Locating a crystal with a set minimum direct gap among crystals that contain tin

Objective: a minimum direct gap of 1.86 eV ± 0.10 eV among 10 crystals that contain tin. Method: HSE06@PBE in GPAW 26.7.0, one candidate per run. The geometries were taken from a previous relaxation with rVV10. For guidance, the mean atomic mass of each candidate is known and tabulated here.

```
candidate,structure,mean atomic mass (u)
SnPbTeSe,R3m,133.1
GeSnBi4Te8,P-1,146.3
SnPb3O4,I4mm,100.5
Ge4Sn4TeSe7,Pm,90.4
SnSO4,Pnma,35.8
Ge2Sn2TeSe2S,Pm,87.5
GeSnO2,Cmc2_1,55.8
Sn4NClF4,Cm,60.0
BaSnBr4,P4/nmm,95.9
CdSn3O4,P4mm,66.6
```

Guiding rule, from earlier results for crystals that contain tin: the mean atomic mass and the minimum direct gap mostly move in opposite directions, so a higher mean atomic mass points to a smaller minimum direct gap.

The first candidate is GeSnO2. Its minimum direct gap comes out as 2.92 eV. Since the result is above target, Ge2Sn2TeSe2S is chosen for its higher mean atomic mass of 87.5 u. It gives 1.02 eV. A straight line through the last two results puts the target at a mean atomic mass of about 73.5 u. Of the remaining candidates, CdSn3O4 (66.6 u) is nearest. It gives 1.90 eV. The value agrees with 1.86 eV within tolerance, which identifies this crystal as the one being searched for.